Which biaxial strain in the plane normal to [001] gives MgSe (rock salt) the right volume per atom

So, for MgSe (rock salt): which biaxial strain in the plane normal to [001] brings its volume per atom to 19.81 Å³, to within 0.04 Å³? We'll work it out with r2SCAN, using the unnamed code. The runs are limited to -3, -2.5, -2, -1.5, -1, -0.5 and 0 %, with nothing in between.

First try: 0 %, which gives 20.49 Å³. We know that stretching a crystal usually gives it more volume. With the current value too high, the sensible next step is -1.5 %, and that gives 20.06 Å³.

A linear estimate based on the last two runs says about -2.37 %. The nearest setting we have is -2.5 %, giving 19.78 Å³. That lands inside the tolerance around the target of 19.81 Å³, so we stop.